Question: what pressure gives SeS2 (C2) a band gap of 1.14 eV, within 0.03 eV? The runs below use revPBE+D3(BJ) as implemented in GPAW. The geometries come from an earlier relaxation with PBE+D3(BJ). I can run calculations only at the following settings: 0, 1, 2 and 4 GPa.

The first run, at 0 GPa, gives 1.41 eV.

My first run used the setting at one end of the range, and its result came out too high. That leaves only settings on one side, so I ran 1 GPa next, which gives 1.23 eV.

Since the last step helped but did not suffice, I go further, to 4 GPa, and obtain 0.86 eV.

Fitting a straight line to the last two runs, I expect the target near 1.7 GPa. The run at 2 GPa, the nearest option, gives 1.09 eV.

I found no setting that works. The target of 1.14 eV lies between the results for 1 GPa and 2 GPa, which are neighbours in the list, yet both miss the tolerance. Closest: 2 GPa, with 1.09 eV. Linear interpolation puts the target near 1.6 GPa.